# The biaxial strain in the (0001) plane at which In3As2P (P3m1) reaches the wanted mean nearest-neighbour distance

We looked for the biaxial strain in the (0001) plane that brings the mean nearest-neighbour distance of In3As2P (P3m1) to 2.5904 Å, with a tolerance of 0.0010 Å, using GFN1-xTB in tblite. The calculations could be done at -1.5, 0, +1.5 and +3 % only.

The first run, at 0 %, gives 2.6023 Å. So far the value is too high. We know that stretching a crystal usually moves its atoms apart, so the next step was -1.5 %, which gave 2.5905 Å. We stopped here, since this result is within the tolerance. In total the search took two runs.